The target is a volume per atom of 20.051 Å³ for WMoSe4 (P2_1/m), within 0.020 Å³. The setting to vary is strain along [100] under uniaxial stress. Each run uses PBE+D3(BJ) in GPAW 26.7.0. The settings at which a calculation may be performed are restricted to -2.4, -1.2, 0, +1.2 and +2.4 %.

At 0 %, the first run yields 20.236 Å³. So far the result was too high. It is known that stretching a crystal usually gives it more volume. That pointed to -1.2 % as the next setting. The run gave 20.125 Å³. The last two runs give a straight line. That line hits the target at roughly -2.0 %. So the next run is at -2.4 %. It yields 20.048 Å³. This result is within the tolerance. In total the search used three runs.